We ask at which share of Sc replaced by Ti the distance to the site's neighbours of ScAl3 (Cu3Au type) reaches 2.819 Å, within 0.003 Å. We answer this with r2SCAN+D3(BJ) calculations in the unnamed plane-wave code. Calculations are available only at 0, 6.25, 12.5 and 25 %.

We start at 12.5 %. This gives 2.829 Å.

The first value is too high. To learn which way to move, we run at 25 %. This gives 2.821 Å. The target, 2.819 Å, is thus met within the tolerance. In total the search took two runs.